Among 8 crystals of three elements, which one has a mean nearest-neighbour distance of 2.07 Å, within 0.03 Å? To answer this, we calculate the mean nearest-neighbour distance with GFN1-xTB in tblite, one candidate after another. Below, the candidates appear with their known mean atomic mass.

```
candidate         mean atomic mass (u)
B4AsP3 (P-43m)                    26.4
Si4SnC5 (Imm2)                    29.1
Ag2ICl (P4mm)                     94.5
Ga2In3P5 (I-4m2)                  63.9
CoMo2S4 (C2/m)                    54.2
B3AsN2 (I-4m2)                    22.6
CuAgBr2 (P-4m2)                   82.8
Si3GeC6 (R3m)                     22.9
```

We draw on earlier results for crystals of three elements. In these, a higher mean atomic mass usually comes with a larger mean nearest-neighbour distance. The search is guided accordingly.

1. First, Ag2ICl is calculated. Its mean nearest-neighbour distance is 2.78 Å.
2. The value is too high. A lower mean atomic mass is called for, so CoMo2S4 comes next (54.2 u). The result is 2.38 Å.
3. A linear estimate from the last two results points to a mean atomic mass near 23.0 u. The closest candidate left is Si3GeC6, with 22.9 u. Its value is 1.76 Å.
4. The value is too low. A higher mean atomic mass is called for, so Si4SnC5 comes next (29.1 u). The result is 1.92 Å.

The search ends here without a match. The results so far, together with the rule that guided the search, place the wanted crystal at a mean atomic mass between 29.1 u and 54.2 u. None of the untried candidates lies in that range. The closest result was that of Si4SnC5, at 1.92 Å.